## Matching a target maximum zone-centre phonon frequency without LO shift among crystals of four elements

Candidates from a set of 12 crystals of four elements are calculated one at a time with SevenNet-0 in SevenNet, until one shows a maximum zone-centre phonon frequency without LO shift of 591 cm⁻¹ within 20 cm⁻¹. For each candidate, the volume per atom is known from earlier calculations and appears in the table below.

| candidate | volume per atom (Å³) |
|---|---|
| NaMn2HO5 (Cm) | 11.65 |
| Pd3IrSi3Ge (Pm) | 15.23 |
| NaLaPb2O6 (Amm2) | 15.59 |
| La4GaCuO8 (C2/m) | 14.27 |
| MgZnIn4O8 (F-43m) | 13.27 |
| ZrHfNbN3 (Imm2) | 11.75 |
| NaInPCl (P-6m2) | 32.09 |
| Sr2SnPbO6 (P4/mmm) | 14.82 |
| Sr3ZrOsO7 (I4mm) | 14.68 |
| BaHfAl2O6 (Imm2) | 11.18 |
| Zn3Be3Se2S4 (Cm) | 18.38 |
| NaLaHf2O6 (Amm2) | 13.94 |

The choice follows a trend from earlier results for crystals of four elements: those with a larger volume per atom mostly show a lower maximum zone-centre phonon frequency without LO shift.

A first calculation for Sr2SnPbO6 gives 684 cm⁻¹.

This is too high, so we turn to a crystal with a larger volume per atom: NaLaPb2O6, with 15.59 Å³, gives 586 cm⁻¹.

With this result, the search finds the crystal that matches the target of 591 cm⁻¹.